### Screening of crystals of space group P3m1 for a given minimum direct gap

Objective: a minimum direct gap of 4.51 eV ± 0.20 eV among 8 crystals of space group P3m1. Method: BLYP in VASP, one candidate per run. Prior to these calculations, all structures had been relaxed with PBEsol. For guidance, the mean atomic mass of each candidate is known and tabulated here.

| candidate | mean atomic mass (u) |
|---|---|
| Si3GeO8 | 23.7 |
| ScGa2InN4 | 44.4 |
| AlGa2AsP2 | 50.5 |
| ZrSi3O8 | 25.3 |
| TiSi3O8 | 21.7 |
| Si3CO8 | 18.7 |
| Si3SnO8 | 27.6 |
| AlBN2 | 16.5 |

Earlier results for crystals of space group P3m1 show that those with a higher mean atomic mass mostly have a smaller minimum direct gap. This guides the choice of candidates.

The first candidate is AlGa2AsP2. Its minimum direct gap comes out as 1.32 eV.

The value falls short of the target. Next is Si3SnO8, which has a lower mean atomic mass (27.6 u). Result: 3.17 eV.

This is too low, so a crystal with a lower mean atomic mass is next: AlBN2, with 16.5 u. It gives 5.25 eV.

A straight line through the last two results puts the target at a mean atomic mass of about 20.4 u. Of the remaining candidates, TiSi3O8 (21.7 u) is nearest. It gives 4.37 eV.

That matches the target of 4.51 eV, so this crystal is the one sought. The search is complete after four runs.